Which biaxial strain in the (111) plane gives BaCaTi2O6 (Fm-3m) a mean nearest-neighbour distance of 2.154 Å? The tolerance is 0.001 Å. Runs with SevenNet-0 in SevenNet 0.13.0 settle this. Only the settings -1.5, -0.75, 0, +0.75 and +1.5 % are available for runs.

A first calculation at 0 % yields 2.147 Å. The value so far is too low. It is known that stretching a crystal usually moves its atoms apart. The next setting is chosen on the side this points to. That setting is +0.75 %. It gives 2.152 Å. More of the same change is needed. At +1.5 % the value is 2.157 Å. No available setting meets the target of 2.154 Å. The two neighbouring settings +0.75 % and +1.5 % bracket it. Both results fall outside the tolerance. The nearest is +0.75 %, which gives 2.152 Å. Linear interpolation puts the target near +1.05 %.